Finding a crystal with a target effective electron mass among crystals of four elements

This search goes through 11 crystals of four elements to find one whose effective electron mass is 0.41 mₑ, within 0.03 mₑ. Candidates are run one at a time with vdW-DF-C09 in SIESTA. We did not relax the structures with the same method: that step was done with PBE.

We start from the band gap of the candidates, taken from earlier calculations and collected in the table below.

```
candidate,structure,band gap (eV)
ZrSi4GeN8,Pm,2.575
Ba2CaTi3O9,P4/mmm,1.731
LaLu2YO6,R32,3.385
Y2Al5BN8,P3m1,1.565
La3LuCl4O4,I4mm,4.195
CsLiNb2O6,R3m,2.848
AlGaCu2O4,P-3m1,1.237
Ba3Ti2SnO9,Pmm2,1.742
Ba2ZrPbO6,P4/mmm,0.944
La3BiCl4O4,I4mm,3.836
BaSc2SnO6,R32,1.117
```

For crystals of four elements, earlier results suggest that the effective electron mass is mostly larger when the band gap is larger. The choice of candidates follows this trend.

For the first candidate, LaLu2YO6, the calculation gives 0.51 mₑ.

Since the value is too high, we pick CsLiNb2O6, whose band gap is smaller at 2.848 eV. The calculation gives 1.43 mₑ.

Here the rule of thumb fails: the result for CsLiNb2O6 lies further from the target. The band gap is only part of the picture, and the search continues. Since the value is too high, we pick BaSc2SnO6, whose band gap is smaller at 1.117 eV. The calculation gives 0.39 mₑ.

Since this matches 0.41 mₑ within the tolerance, the search ends with this crystal.